# Sc2GaN3 (P-3m1): the biaxial strain in the (0001) plane required for a given density

The biaxial strain in the (0001) plane at which the density of Sc2GaN3 (P-3m1) reaches 5.25 g/cm³, within 0.01 g/cm³, was determined by calculations with PBEsol in Quantum ESPRESSO 7.5. Only -1, -0.5, 0, +0.5 and +1 % are available as settings for these runs.

A value of 5.29 g/cm³ was obtained from the first run, at 0 %.

It is known that stretching a crystal usually lowers its density. With the current value too high, the search was therefore moved to +0.5 %, where 5.25 g/cm³ was found. This lies within the tolerance, and the search was stopped after two runs.